## Selecting among sheets that contain antimony by ionisation energy

The search covers 14 sheets that contain antimony and stops at one whose ionisation energy is 6.52 eV, within 0.08 eV. Calculations use HSE06@PBE in GPAW, one candidate per run. These calculations start from structures relaxed with another method, r2SCAN+D3(BJ). The following table lists the band gap for each candidate, taken from earlier calculations.

```
candidate,form,band gap (eV)
Ge3Sb2O9,single layer,5.60
SbAsO4,single layer,5.13
BiSbTeSe2,3 layers,1.05
Sb4Te5Se,2 layers,0.65
Bi3SbTe6,single layer,1.30
Sb2S3,3 layers,1.88
AgSbP2Se6,2 layers,1.90
Sb2S2O,2 layers,2.38
SbI3,single layer,2.82
YSbI6,2 layers,3.40
SbPO4,single layer,5.93
BiSbS2I2,2 layers,2.33
BiSbI6,2 layers,2.77
BiSb3Se6,2 layers,0.74
```

In sheets that contain antimony, the ionisation energy is mostly higher when the band gap is larger, as earlier results show. The search uses this trend to pick candidates.

The first run, for Bi3SbTe6, yields an ionisation energy of 5.46 eV. To raise the result, the search moves to a larger band gap, choosing YSbI6 (3.40 eV). Its result is 6.61 eV. The last two results define a straight line that meets the target at a band gap of about 3.24 eV. The nearest remaining candidate, SbI3 at 2.82 eV, yields 6.50 eV. The result is close enough to the target, and the search stops at this crystal.